### A crystal with the wanted elastic constant C33 among crystals that contain boron

Here is how I searched 10 crystals that contain boron for an elastic constant C33 of 321.88 GPa, within 10.00 GPa. The runs used SevenNet-l3i5 in SevenNet, one candidate at a time. Below is what earlier calculations give for the volume per atom of each candidate.

```
candidate   structure  volume per atom (Å³)
KBe2BCl2O3        R32                  16.9
TiB2           P6/mmm                   8.6
MnCoB2          I-4m2                   8.0
LiSiBSe4          I-4                  22.6
AlBSbAs           R3m                  21.2
MgFeB4         P6/mmm                   8.1
SrSiB12        P4/mmm                  10.3
AlB2SbP2         P3m1                  16.3
Al2PbB2O7         R32                  14.5
LiBSe2           P3m1                  18.2
```

Earlier results help here. For crystals that contain boron, those with a larger volume per atom mostly show a lower elastic constant C33. So the volume per atom guides the search.

1. I started with KBe2BCl2O3, which gave 45.35 GPa.
2. That is too low, so I picked a crystal with a smaller volume per atom: MnCoB2, at 8.0 Å³. It gave 327.98 GPa.

This one fits, so I stopped here.